The band gap of crystals that contain tellurium and a search for a target value

Which of 9 crystals that contain tellurium has a band gap of 0.92 eV, within 0.04 eV? I calculate the band gap with PBEsol+D3(BJ) in GPAW, one candidate at a time. The crystal structures used here had already been relaxed with PBEsol. I do not need to calculate the mean atomic mass. It is known for all candidates and listed here.

| candidate | structure | mean atomic mass (u) |
|---|---|---|
| Mg10TeSe8S | Cm | 51.72 |
| Cd10TeSe8S | Cm | 95.78 |
| Hg10TeSe8S | Cm | 139.87 |
| MgAg2SiTe4 | Ama2 | 97.32 |
| MgAg2SiTe4 | I-42m | 97.32 |
| HgTe4S | Pmmn | 123.84 |
| Zn2Hg4Te3Se3 | Pm | 129.40 |
| HgPbTeSe | R3m | 153.59 |
| Hg5TeSe2S2 | Imm2 | 135.26 |

For crystals that contain tellurium, earlier results suggest that the band gap is mostly smaller where the mean atomic mass is higher. I let this guide the search. For MgAg2SiTe4 (Ama2), the first crystal I calculate, the result is 0.00 eV. The result lies below the target. Next I take Mg10TeSe8S, with a lower mean atomic mass of 51.72 u, and obtain 1.72 eV. The result lies above the target. Next I take Cd10TeSe8S, with a higher mean atomic mass of 95.78 u, and obtain 0.33 eV. My three runs did not turn up the crystal I was after. Judging by the results and by the rule that steered the search, its mean atomic mass ought to lie between 51.72 u and 95.78 u. I have no untried candidate there, so I stop. The best I found was Cd10TeSe8S, at 0.33 eV.